### Which of the crystals of two elements has the wanted Fermi velocity?

The goal here is to find, among 12 crystals of two elements, a crystal with a Fermi velocity of 10.7 ×10⁵ m/s, within 0.1 ×10⁵ m/s. Each candidate is calculated separately with LDA in Quantum ESPRESSO. The crystal structures were relaxed beforehand with r2SCAN, a different method from the one used for these calculations.

The table below lists the mean atomic mass of each candidate, which is already known.

```json
[
  {"candidate": "Ru2P", "structure": "antifluorite", "mean atomic mass (u)": 78},
  {"candidate": "IrAs", "structure": "NiAs type", "mean atomic mass (u)": 134},
  {"candidate": "TiAl", "structure": "Cmcm", "mean atomic mass (u)": 37},
  {"candidate": "TiMo", "structure": "Cmmm", "mean atomic mass (u)": 72},
  {"candidate": "TcN", "structure": "NiAs type", "mean atomic mass (u)": 56},
  {"candidate": "TaPd2", "structure": "Immm", "mean atomic mass (u)": 131},
  {"candidate": "TiAl", "structure": "P4/nmm", "mean atomic mass (u)": 37},
  {"candidate": "CuAu3", "structure": "Pmm2", "mean atomic mass (u)": 164},
  {"candidate": "MnIn2", "structure": "P4/mmm", "mean atomic mass (u)": 95},
  {"candidate": "PdTe", "structure": "NiAs type", "mean atomic mass (u)": 117},
  {"candidate": "ZnSe", "structure": "NiAs type", "mean atomic mass (u)": 72},
  {"candidate": "ZrSi", "structure": "Cmmm", "mean atomic mass (u)": 60}
]
```

Earlier results for crystals of two elements show that those with a higher mean atomic mass mostly have a higher Fermi velocity. We use this to guide the choice of the next candidate. We begin with TiAl (Cmcm). Its Fermi velocity comes out as 3.2 ×10⁵ m/s. The value lies below the target. We therefore choose a crystal with a higher mean atomic mass, namely CuAu3 (164 u), which gives 10.7 ×10⁵ m/s. Since this is close enough to 10.7 ×10⁵ m/s, we have found the crystal and stop here after two runs.